This record covers a search among 10 arsenic-doped crystals for a change in volume per atom of -1.13 % within 0.20 %. The change in volume per atom of each candidate was calculated individually, using r2SCAN+rVV10 in the unnamed plane-wave code.

From earlier calculations, the distance to the site's neighbours was available for every candidate:

| candidate | crystal structure | defect | mean distance to neighbours (Å) |
|---|---|---|---|
| Ni2SiO4 | spinel | As-doped, cell of 56 atoms | 1.830 |
| NbW3Se8 | P-6m2 | As-doped, cell of 36 atoms | 2.531 |
| TiZnO3 | R3c | As-doped, cell of 40 atoms | 2.396 |
| InGe2SbTe5 | P3m1 | As-doped, cell of 36 atoms | 2.967 |
| W2SeS3 | P-3m1 | As-doped, cell of 36 atoms | 2.533 |
| W2N3 | P6_3/mmc | As-doped, cell of 40 atoms | 2.248 |
| Si9Sn | R3m | As-doped, cell of 40 atoms | 2.419 |
| Al4C3 | R-3m | As-doped, cell of 63 atoms | 2.317 |
| Ti2Te2C | I4/mmm | As-doped, cell of 25 atoms | 2.575 |
| Ge3Sn5 | P-43m | As-doped, cell of 32 atoms | 2.723 |

Earlier results for arsenic-doped crystals showed that those with a larger distance to the site's neighbours mostly had a smaller change in volume per atom. This trend was used to choose the next candidate.

Run one was done for As-doped W2SeS3 and gave -0.60 %. With the result too high, the search moved to a larger distance to the site's neighbours: As-doped Ti2Te2C (2.575 Å), which gave -1.04 %. The requirement was met, and no further crystals were examined.